**Selecting from crystals of three elements by Young's modulus**

Using PET-OMat-S in UPET 0.3.1, we calculate the Young's modulus of 10 crystals of three elements one at a time until one reaches 59 GPa, within 8 GPa. We begin from the volumes per atom obtained in earlier calculations, shown for each candidate in the table that follows.

| candidate | structure | volume per atom (Å³) |
|---|---|---|
| Mn3Ru3Sn2 | P4mm | 15.22 |
| Ga3InN4 | P4/mmm | 10.74 |
| TiAl4Mo | P2/m | 15.55 |
| Zr4HfN5 | R-3m | 12.04 |
| Mg3ZnN | Pm-3m | 15.73 |
| Ga2BiAs | P3m1 | 28.69 |
| Ti2AlRu | Heusler | 15.41 |
| Fe2CoPd | I4/mmm | 12.69 |
| Fe2SiGe3 | Fmm2 | 14.01 |
| RbLaSi4 | C222_1 | 23.88 |

For crystals of three elements, earlier results indicate that the volume per atom and the Young's modulus mostly move in opposite directions, with a larger volume per atom going with a lower Young's modulus. We let this guide the search.

The first candidate is Ga3InN4, whose Young's modulus comes out at 273 GPa.

The value is too high. A larger volume per atom should help, so we take RbLaSi4, whose volume per atom is 23.88 Å³, and obtain 63 GPa.

The search is thus finished after two runs, since this crystal is the one we set out to find.